Calculations with rSCAN in VASP were made, one candidate at a time, to find which of 11 crystals that contain zirconium reached a band gap of 1.60 eV, within 0.10 eV. The crystal structures had been relaxed with PBE before these calculations were made. The mean atomic mass of each candidate was already known and is listed in the following table.

| candidate | structure | mean atomic mass (u) |
|---|---|---|
| BaZrAl2O6 | R32 | 38 |
| Zr2Co2BiSb | P-4m2 | 105 |
| Ca2ZrPbO6 | P4/mmm | 47 |
| Zr4Co4BiSb3 | P-43m | 98 |
| Sr2ZrPbO6 | P4/mmm | 57 |
| Zr4Co4Bi3Sb | P-43m | 112 |
| Ba2ZrPbO6 | P4/mmm | 67 |
| Y2ZrS2N2 | P-6m2 | 52 |
| ZrTiVN3 | P-3m1 | 39 |
| ZrSiO4 | F-43m | 31 |
| ZrHfNbCN2 | P4/mmm | 67 |

Earlier results for crystals that contain zirconium showed that those with a higher mean atomic mass mostly had a smaller band gap, and this guided the choice of candidates.

First, Ca2ZrPbO6 was calculated, with a result of 2.29 eV.

The value exceeded the target, and Sr2ZrPbO6, whose mean atomic mass of 57 u was higher, was calculated next. It gave 1.98 eV.

Since the result was too high, the next candidate was chosen with a higher mean atomic mass. This was Ba2ZrPbO6 (67 u), which gave 1.58 eV.

This crystal met the target within the tolerance, which concluded the search after three runs.